The goal is to find which of 11 crystals of space group P6_3/mmc has a minimum direct gap of 5.2 eV, within 0.1 eV. The minimum direct gap is calculated with HSE06 in VASP, one candidate at a time. These calculations start from structures that had already been relaxed with r2SCAN.

The following table gives the mean atomic mass of each candidate, which is already known.

```
candidate  mean atomic mass (u)
AlAgS2                    49.74
ScAlCd4O7                 48.74
AlAuS2                    72.02
AlCuS2                    38.66
YAl3C3                    29.41
C                         12.01
CaHfO3                    53.31
SnTe                     123.16
AlAgSe2                   73.20
PbSe                     143.09
Mg4ScAlO7                 21.63
```

We use a trend to guide the search. For crystals of space group P6_3/mmc, earlier results link a higher mean atomic mass to a smaller minimum direct gap in most cases.

The first candidate is PbSe. Its minimum direct gap comes out as 1.8 eV. The last result is below the target. So I looked for a lower mean atomic mass. AlAuS2 has a mean atomic mass of 72.02 u and gives 2.7 eV. Since the value is too low, the search moves to a lower mean atomic mass. The next candidate is C, with 12.01 u. It gives 6.4 eV. The last two results define a straight line. On this line, the target lies at a mean atomic mass of about 31.47 u. The next candidate is YAl3C3, with 29.41 u. It gives 1.7 eV. Following a linear estimate, the target should lie at a mean atomic mass of about 16.45 u. No remaining crystal is closer to this than Mg4ScAlO7, at 21.63 u. Its result is 5.2 eV. This crystal meets the target. No further candidates need to be checked.